**Pressure as a route to a target volume per atom in BaZrN2 (P4/nmm)**

For BaZrN2 (P4/nmm), the aim is a volume per atom of 15.76 Å³, within 0.10 Å³, and the pressure needed for it is sought through calculations with PBEsol in the unnamed code. Runs could be performed at 0, 4, 8, 12 and 16 GPa and at no other settings.

The first run, at 0 GPa, gives 17.79 Å³. The value so far was too high. Since pressure lowers the volume per atom, the next run moved to 8 GPa, which gave 16.68 Å³. The last two runs, joined by a straight line, point to about 14.6 GPa. The closest available setting, 16 GPa, gives 15.83 Å³. That result is within the tolerance, and no further runs were needed.